Which of 9 crystals that contain yttrium has a band gap of 3.73 eV, within 0.20 eV? The band gap is determined for one candidate at a time with Quantum ESPRESSO 7.5 using PBEsol. The mean nearest-neighbour distance of each candidate is known from earlier calculations and is listed in the following table.

| candidate | mean nearest-neighbour distance (Å) |
|---|---|
| Sr2YTaO6 (I4/m) | 2.1298 |
| YInN2 (P4/mmm) | 2.3828 |
| Ba2YTaO6 (P4/mmm) | 2.2056 |
| La3YO6 (Cm) | 2.3275 |
| YScP2 (P4/mmm) | 2.7178 |
| YN (WC type) | 2.4381 |
| Y2AsPSe8 (I-4m2) | 2.4087 |
| YSc2AlN4 (Pmm2) | 2.1956 |
| Y2ScAlN4 (P2/m) | 2.2462 |

Earlier results for crystals that contain yttrium show that those with a larger mean nearest-neighbour distance mostly have a smaller band gap, and this trend guided the choice of candidates.

The first calculation, for Y2ScAlN4, returns 0.16 eV. As the result falls short of the target, the search turns to a crystal with a smaller mean nearest-neighbour distance, namely Sr2YTaO6 (2.1298 Å), and obtains 3.89 eV. The crystal thus satisfies the requirement, and the search concluded after two runs.